At which strain along [100] under uniaxial stress does the uniaxial stress of Li5TaO5 (C2/m) come to 2.506 GPa, within 0.300 GPa? This is determined from PET-MAD-S 1.6 calculations carried out in UPET. The available runs are restricted to -1.6, -0.8, +0.8 and +1.6 %, and no intermediate settings can be computed.

The initial run is made at +0.8 % and yields 1.238 GPa. The current value is too low. It is known that more stretching needs more tensile stress. The search therefore moves to +1.6 %, which yields 2.439 GPa. The target, 2.506 GPa, is thus reached within the tolerance after two runs.